Finding the biaxial strain in its plane at which Ga2TeSe (single layer) attains a chosen film height

Using PBEsol in VASP, I searched for the biaxial strain in its plane at which the calculated film height of Ga2TeSe (single layer) equals 4.835 Å to within 0.005 Å. Calculations can be carried out only at the following settings: 0, +1, +2 and +3 %.

The initial calculation at 0 % resulted in 4.872 Å.

Starting from an extreme setting gave a value that was too high. With every remaining setting on one side, +2 % was tried next, and the result was 4.800 Å.

The last two runs, joined by a straight line, point to about +1.0 %. At +1 %, the closest available setting, I obtained 4.836 Å.

This is close enough to 4.835 Å to fall within the tolerance, so no further runs were needed.